Target: a lattice parameter a of 4.20 Å ± 0.02 Å for In2AsP (P-4m2). Runs with PBEsol in VASP vary the share of In replaced by Al until the target is met. Runs are possible only at 0, 25, 50, 75 and 100 %.

We start at 100 % and get 3.94 Å. The first run sits at an end of the available range, and its value is too low. This leaves settings on one side only. The next run uses 75 % and gives 4.01 Å. The linear estimate from the last two runs is about 7 %. We run at 0 %, the closest available setting, and get 4.23 Å. The results at 0 % and 75 % bracket the target, so 50 %, between them, comes next and gives 4.08 Å. With the target between the values at 0 % and 50 %, the next setting is 25 %, between the two. It yields 4.15 Å. 0 % and 25 % sit next to each other in the list of settings. Their results enclose 4.20 Å, but each misses it by more than the tolerance. The search stops here with 0 % as the closest, at 4.23 Å. A straight line between the two points crosses the target near 9 %.

In order of execution, the runs are as follows.

```
share replaced (%),a (Å)
100,3.94
75,4.01
0,4.23
50,4.08
25,4.15
```